The task is to pick out, from 9 point defects in crystals that contain selenium, one that has a maximum gap near the Fermi level of 1.733 eV within 0.040 eV. We calculate the maximum gap near the Fermi level for a single candidate at a time with r2SCAN, run in GPAW. For each candidate we also know the change in volume per atom from previous calculations. These values are collected in the following table.

```
candidate   crystal structure                      defect  change in volume (%)
MgScSe2I                I-4m2  Zr-doped, cell of 25 atoms                   0.6
AlCuSe2                 I-42d  Te-doped, cell of 32 atoms                   1.5
Ga2CdSe4                  I-4  Hg-doped, cell of 35 atoms                   0.4
Cd4Se3S                 P-43m  In-doped, cell of 32 atoms                   1.1
Zn4TeSe3                P-43m   P-doped, cell of 32 atoms                  -2.4
CdSe                 wurtzite                    5.56% Sb                   1.0
Ga2Se3                     Cc                      25% Ge                   3.9
LiGa2CuSe4                I-4  Sn-doped, cell of 32 atoms                   2.6
Ba3SeS2                 P-6m2                    8.33% La                  -2.4
```

A helpful pattern comes from earlier results for point defects in crystals that contain selenium: when the change in volume per atom is larger, the maximum gap near the Fermi level is mostly smaller. We use this to decide where to look.

For Sn-doped LiGa2CuSe4, the first candidate, the result is 0.653 eV. To bring the value up toward the target, we pick a crystal with a smaller change in volume per atom, namely Ba3SeS2 with 8.33% La with -2.4 %. It yields 2.270 eV. Since the result is too high, the next candidate should have a larger change in volume per atom. Hg-doped Ga2CdSe4, at 0.4 %, gives 1.789 eV. From a linear estimate based on the last two results, the target lies at a change in volume per atom of about 0.7 %. Among those left, Zr-doped MgScSe2I is nearest (0.6 %) and gives 1.769 eV. With this result we have found the crystal we were after, and no further calculations are needed. In total, the search for 1.733 eV took four runs.